This search looks through 13 crystals of space group Fmmm for an effective electron mass of 0.767 mₑ, within 0.020 mₑ. I ran PBEsol calculations in VASP for one candidate after another. For each candidate, the band gap from earlier calculations is as follows.

\begin{tabular}{lr}
\hline
candidate & band gap (eV) \\
\hline
ZrSi4GeSn2O16 & 2.40 \\
Cs2AgAuBr2Cl4 & 0.46 \\
Ca3Mg5C16 & 1.66 \\
Rb2Pt3Se4 & 0.94 \\
LaTaN2O & 0.59 \\
HfGeO4 & 3.95 \\
ZrSiO4 & 4.22 \\
Cs2Pb2IBr2Cl3 & 1.49 \\
BaTeSe & 0.32 \\
Li2CuAuO2 & 1.17 \\
Cs2Pb2I3Br2Cl & 1.26 \\
Ca7MgC16 & 1.64 \\
Li2AgAuO2 & 1.36 \\
\hline
\end{tabular}

Earlier results for crystals of space group Fmmm show that those with a larger band gap mostly have a larger effective electron mass. I use this to guide the choice.

My first calculation was for ZrSi4GeSn2O16. It gave 0.327 mₑ.

Since the value falls short of the target, I took ZrSiO4, whose band gap is larger at 4.22 eV. The result was 0.979 mₑ.

Linear estimate: band gap of about 3.63 eV. Nearest remaining candidate: HfGeO4, 3.95 eV. Result: 0.722 mₑ.

After three runs, I am ending the search without a match. Based on the results so far and the rule guiding the search, the crystal I am looking for should have a band gap between 3.95 eV and 4.22 eV, but none of the untried candidates falls in that range. The closest result was that of HfGeO4, with 0.722 mₑ.